# Tuning the lattice parameter a of InP (zinc blende) by share of P replaced by As

At which share of P replaced by As does the lattice parameter a of InP (zinc blende) come to 5.976 Å, within 0.006 Å? We answer this with calculations using GFN1-xTB in tblite 0.8.0. Runs are possible only at 0, 25, 50, 75 and 100 %, and the search therefore stays within this set.

Starting at 25 %, we find 5.995 Å.

Too high. A single run gives no direction, so we add a run at 0 %, which yields 5.976 Å.

With this result inside the tolerance around the target of 5.976 Å, the search concludes after two runs.